The uniaxial stress of SbSeI (Pnma) as a function of strain along [010] under uniaxial stress

We want to find the strain along [010] under uniaxial stress at which SbSeI (Pnma) has a uniaxial stress of -0.144 GPa, to within 0.020 GPa. The calculations use rev-vdW-DF2 in VASP. Keep in mind that the runs are limited to -1, -0.5, +0.5 and +1 %.

A first run at -1 % comes out at -0.256 GPa. We are too low at the moment. Recall that more stretching needs more tensile stress. Following that, we try +0.5 % next, which gives 0.069 GPa. A linear estimate from the last two points puts the target near -0.48 %, so we run at -0.5 %, the closest setting, and get -0.139 GPa. This lands close enough to -0.144 GPa, and we stop.